Among 12 single layers, we want one whose effective hole mass is 1.3 mₑ, within 0.1 mₑ. The effective hole mass is calculated for each candidate in turn, with optB88-vdW in CP2K.

Here is the band gap of each candidate, taken from earlier calculations:

```
candidate,band gap (eV)
Bi5SbTe9,0.89
Ge5Sn3Se5S3,1.03
WMoSe4,1.42
Sc2Te2Se,0.78
Sb2S3,0.81
WSe2,1.52
HfO2,5.09
HfSe2,0.73
PbI2,2.64
ZrIN,0.76
CdI2,2.61
W2Se3S,1.57
```

Among single layers, those with a larger band gap mostly have a larger effective hole mass as well, judging by earlier results. That shapes which candidate we try.

For the first candidate, WMoSe4, the effective hole mass is 0.6 mₑ. Too low. Next is PbI2, whose band gap is larger at 2.64 eV, and it gives 1.3 mₑ. That matches the target of 1.3 mₑ, and the search ends with this crystal.